### Finding a crystal with a chosen Fermi velocity among crystals that contain ruthenium

We look for a crystal with a Fermi velocity of 3.76 ×10⁵ m/s, give or take 0.10 ×10⁵ m/s, among 12 crystals that contain ruthenium. The calculations use PBE in VASP 6.6.1 and are done for one candidate at a time. We start from known values. The volume per atom of each candidate has been calculated before, and the table shows the results.

\begin{tabular}{lr}
\hline
candidate & volume per atom (Å³) \\
\hline
CoNi2Ru (C2/m) & 11.69 \\
NiRhRu2 (P3m1) & 13.26 \\
Ru2SiGe (Heusler) & 13.35 \\
TaCoRhRu (Pmmm) & 13.91 \\
RuRe (CsCl type) & 14.68 \\
MnCoNiRu (Pmmm) & 11.75 \\
RuMoN2 (P-6m2) & 10.25 \\
LiCd2Ru (Heusler) & 17.14 \\
PtRu2 (CdI2 type) & 14.43 \\
CoCuRu (Imm2) & 12.21 \\
Zn2RhRu (Heusler) & 13.86 \\
Ti2MnRu (P4/mmm) & 13.94 \\
\hline
\end{tabular}

We can be guided by a trend seen before in crystals that contain ruthenium: those with a larger volume per atom mostly have a higher Fermi velocity.

For the first candidate, NiRhRu2, we obtain a Fermi velocity of 3.22 ×10⁵ m/s. We are below the target, so we move to Zn2RhRu, with a larger volume per atom of 13.86 Å³. Its result is 3.25 ×10⁵ m/s. The value falls short, which points to a crystal with a larger volume per atom. For PtRu2 (volume per atom 14.43 Å³) the calculation yields 5.11 ×10⁵ m/s. From a straight line through the last two results we estimate a volume per atom of 14.02 Å³. The nearest candidate left is Ti2MnRu, with 13.94 Å³, giving 4.15 ×10⁵ m/s. A straight line through the last two results puts the target at a volume per atom of about 13.74 Å³. Of the remaining crystals, TaCoRhRu comes nearest (13.91 Å³), and it gives 3.70 ×10⁵ m/s. This is the crystal we were looking for, so the search ends after five runs.